# Dependence of the Fermi velocity of Pt (fcc) on strain along [001] under uniaxial stress

At which strain along [001] under uniaxial stress does the Fermi velocity of Pt (fcc) come to 4.31 ×10⁵ m/s, within 0.01 ×10⁵ m/s? We answer this with MN15-L calculations in VASP. Prior to these calculations, the structures were relaxed with r2SCAN. Calculations are available only at -3.6, -2.4, -1.2 and 0 %.

The calculation at 0 %, the starting point, gives 4.21 ×10⁵ m/s. Starting from an extreme setting, the first run fell short of the target. With one side of the range excluded, -2.4 % was chosen next and gave 4.25 ×10⁵ m/s.

Since the last step approached the target without reaching it, we go further, to -3.6 %, and obtain 4.30 ×10⁵ m/s. The result meets the target of 4.31 ×10⁵ m/s within the tolerance, ending the search after three runs.